Here we search for one setting. What pressure brings the mean nearest-neighbour distance of KLaHf2O6 (Fm-3m) to 2.194 Å? We accept any result within 0.002 Å. The runs use VASP with r2SCAN. The answer must come from the settings we can actually run. Those are 0, 3, 6, 9 and 12 GPa, and only those.

We begin with a run at 0 GPa. It returns 2.218 Å.

Physics tells us that pressure usually brings the atoms closer together. The value is too high, so we step to 3 GPa. The result is 2.206 Å.

Fit a straight line to the last two points. The target falls at roughly 6.0 GPa. So we run at 6 GPa, the nearest setting. We get 2.195 Å.

The result lies within the tolerance. The search is over after three runs.